## The pressure at which TiMnO3 (R3c) attains a chosen lattice parameter a

We ask at which pressure the lattice parameter a of TiMnO3 (R3c) reaches 5.2227 Å, within 0.0030 Å, and answer this with rigid-ion Morse calculations in LAMMPS. Runs are available at 0, 2, 4 and 8 GPa and at no other settings.

A first run at 0 GPa returns 5.2557 Å. The value so far is too high. Since pressure usually shortens the lattice parameters, the next run moved to 2 GPa, which gave 5.2386 Å. Following a straight line through the two most recent runs, we expect the target around 3.9 GPa. At 4 GPa, the nearest available setting, we obtain 5.2227 Å. The result falls within the tolerance, so this setting is the one we keep.